**A screen of crystals that contain tantalum for a chosen band gap**

Which of 11 crystals that contain tantalum has a band gap of 1.25 eV, within 0.20 eV? To answer this, we run TASK calculations in GPAW 26.7.0, one candidate at a time. Before these calculations, we relax the crystal structures with r2SCAN. The table below lists the known mean atomic mass of each candidate.

| candidate | structure | mean atomic mass (u) |
|---|---|---|
| Ca2ScTaO6 | Fm-3m | 40.2 |
| KTaO3 | cubic perovskite | 53.6 |
| Ba3Ta2O8 | R-3m | 69.4 |
| TaRuP | half-Heusler | 104.3 |
| Sr2TaAlO6 | Fm-3m | 47.9 |
| LiTaO3 | R-3c | 47.2 |
| Ba2ScTaO6 | Fm-3m | 59.7 |
| Ta2O5 | Pmmn | 63.1 |
| TaRuBi | half-Heusler | 163.7 |
| TaRuAs | half-Heusler | 119.0 |
| Ba3TaNbO8 | R3m | 62.6 |

For crystals that contain tantalum, earlier results link a higher mean atomic mass to a smaller band gap in most cases, and this guides the choice.

1. Our first calculation treats Sr2TaAlO6 and gives a band gap of 4.73 eV.
2. Because the result is too high, we move to a higher mean atomic mass and choose TaRuAs (119.0 u). Its result is 1.13 eV.

The result falls within the tolerance, so this is the crystal the search is after.